The pressure is sought at which the mean nearest-neighbour distance of CdPbS2 (P3m1) reaches 2.6138 Å, within 0.0020 Å. This is answered by calculations with PET-MAD-S 1.6 in UPET 0.3.1. The runs are limited to 0, 0.5, 1 and 2 GPa.

The search is started at 2 GPa. The result is 2.5811 Å. The present value is too low. The side to search is set by a known relation: pressure usually brings the atoms closer together. Accordingly 1 GPa is used. It yields 2.5969 Å. From a linear estimate, the target is expected near -0.07 GPa. So 0 GPa is used, as the closest setting. The result is 2.6143 Å. The result is close enough to 2.6138 Å, and the search is complete.